Finding the share of P replaced by Sb that gives ZnGeP2 (I-42d) a chosen longitudinal speed of sound

Using r2SCAN in the unnamed code, we look for the share of P replaced by Sb at which ZnGeP2 (I-42d) reaches a longitudinal speed of sound of 6.22 km/s, allowing a deviation of 0.10 km/s. We cannot choose the setting freely, because runs are possible only at 0, 25, 50, 75 and 100 %.

Our first run is at 75 %. It gives 4.47 km/s.

This value lies below the target. One run alone does not tell us in which direction to go, so we try 100 % next and obtain 4.14 km/s.

That step went in the wrong direction. A run on the other side, at 25 %, yields 5.42 km/s.

That step was not large enough, although the direction was correct. At 0 %, further along, the result is 6.16 km/s.

The result therefore meets the target of 6.22 km/s within the tolerance, and we end the search.